Question: at which pressure does the lattice parameter a of AlIn2N3 (Cmc2_1) reach 3.366 Å, within 0.007 Å? Calculations with PBE in VASP answer it. Settings are limited to 0, 5, 10 and 20 GPa.

The first run, at 10 GPa, gives 3.331 Å. Because pressure usually shortens the lattice parameters, a value that is too low points to 0 GPa as the next setting. It gives 3.405 Å. A straight line through the two latest runs hits the target at about 5.3 GPa. At 5 GPa, the nearest available setting, the result is 3.365 Å. This meets the target of 3.366 Å within tolerance, and no further runs are needed.